Candidates: 14 crystals of three elements. Wanted: an effective hole mass of 0.64 mₑ, tolerance 0.07 mₑ. The effective hole mass is computed candidate by candidate with PBE in Quantum ESPRESSO.

Known minimum direct gaps from earlier calculations, listed by candidate:

| candidate | minimum direct gap (eV) |
|---|---|
| AlGa3P4 (Cm) | 1.392 |
| ZnSnO3 (R32) | 1.166 |
| Ga3As2P (I-4m2) | 0.585 |
| AlPO4 (I-4) | 5.710 |
| GeSnO3 (Amm2) | 2.086 |
| AlAgTe2 (I-42d) | 1.034 |
| GaBP2 (P3m1) | 0.966 |
| CdPbSe2 (Pmn2_1) | 1.310 |
| Al8Sb3As5 (Cm) | 0.657 |
| TiAl2Ru (F-43m) | 0.426 |
| Cd5TeSe4 (I-4m2) | 0.361 |
| LiInF2 (P4/mmm) | 0.776 |
| ZrGeO4 (P2_1/c) | 2.390 |
| Li6Hf2O7 (C2/c) | 4.476 |

Known trend for crystals of three elements: minimum direct gap and effective hole mass mostly rise together. The choice of candidates follows this.

Candidate 1 is Li6Hf2O7. The calculated effective hole mass is 1.24 mₑ. The result is above the target. ZrGeO4 has a smaller minimum direct gap (2.390 eV) and is tried next. It gives 1.99 mₑ. Unexpected: ZrGeO4 ends up further from the target. The minimum direct gap is not the whole story. The search continues. Since we are above the target, the next candidate should have a smaller minimum direct gap. We choose TiAl2Ru, whose minimum direct gap is 0.426 eV, and get 0.60 mₑ. This is the crystal that was looked for. The search ends here.